## Adjusting the pressure to reach a target elastic constant C12 in Rb2Se (antifluorite)

The task was to determine the pressure that brings the elastic constant C12 of Rb2Se (antifluorite) to 12.2 GPa within 0.4 GPa. I used PBEsol in Quantum ESPRESSO for this. Runs are possible only at the following settings: 0, 0.5, 1 and 2 GPa.

A first run at 0 GPa gave a value of 9.8 GPa. 0.5 GPa was tried next, because the first run, made at the end of the range of settings, gave a value that was too low and left candidates on one side only. It gave 12.1 GPa. With this result the target is met within the tolerance, after two runs.